Which of 11 crystals with the Heusler structure has a maximum zone-centre phonon frequency without LO shift of 179 cm⁻¹, within 6 cm⁻¹? The maximum zone-centre phonon frequency without LO shift is calculated with PET-OMat-S in UPET 0.3.1, one candidate at a time. Earlier calculations give the following values of volume per atom for the candidates.

| candidate | volume per atom (Å³) |
|---|---|
| MgCu2Ge | 14.52 |
| MnAlGa2 | 16.59 |
| AlNi2W | 12.87 |
| CrAlFe2 | 11.33 |
| TiNi2Cu | 12.16 |
| NbV2W | 15.25 |
| Cr2GaCo | 12.62 |
| CuAgPd2 | 15.18 |
| Al2NiRh | 12.90 |
| MnGaPt2 | 15.03 |
| LaInCu2 | 20.26 |

The choice of candidates follows a trend seen in earlier results for crystals with the Heusler structure, where a larger volume per atom mostly goes with a lower maximum zone-centre phonon frequency without LO shift. The search starts with TiNi2Cu, which gives 253 cm⁻¹. Too high. Moving to a larger volume per atom, the next candidate is MnGaPt2 (15.03 Å³), with a result of 200 cm⁻¹. A linear estimate based on the last two results points to a volume per atom of about 16.17 Å³, and MnAlGa2, the nearest remaining candidate at 16.59 Å³, yields 180 cm⁻¹. The result agrees with the target of 179 cm⁻¹ within the tolerance. The search ends with this crystal.